We want the biaxial strain in the (001) plane at which ZrHfO4 (Pmmn) has a band gap of 3.89 eV, to within 0.02 eV. The runs below use PBE in GPAW 26.7.0. Only the settings -1.6, -0.8, 0, +0.8 and +1.6 % can be used here, so any value in between has to be judged from these runs.

At 0 %, the result is 4.20 eV. The value is above the target. With only one point we cannot tell the direction, so we try -0.8 %, which gives 4.26 eV. The last change took us further from the target. Running instead at +0.8 %, on the opposite side, gives 4.05 eV. Fitting a straight line to the last two runs gives about +2.02 %. The nearest available setting, +1.6 %, yields 3.89 eV. That meets the target within the tolerance, which ends the search after four runs.